Crystals of the WC type screened for minimum optical phonon frequency

Which of 12 crystals of the WC type has a minimum optical phonon frequency of 74.1 cm⁻¹, within 10.0 cm⁻¹? The minimum optical phonon frequency is calculated with MACE-MPA-0 in MACE, one candidate at a time.

Earlier calculations give the bulk modulus for each candidate. The values are listed below.

```
candidate	bulk modulus (GPa)
ErLu	54.0
FePd	166.2
HfS	163.7
ZrS	194.4
CuIr	244.3
WN	500.6
CoCu	162.4
CoAg	134.5
MoC	365.8
AgMo	152.2
CoPt	231.2
CrC	290.9
```

Earlier work on crystals of the WC type links bulk modulus to minimum optical phonon frequency. A higher bulk modulus mostly comes with a higher minimum optical phonon frequency. The choice of candidates follows this.

The search begins with CrC. The result is 368.3 cm⁻¹. This is too high. The next candidate should have a lower bulk modulus. ErLu, at 54.0 GPa, gives 59.0 cm⁻¹. Since the result is too low, the next choice is CoAg, with a higher bulk modulus of 134.5 GPa. The calculation gives 82.5 cm⁻¹. The result matches the target within the tolerance. The search ends with this crystal after three runs.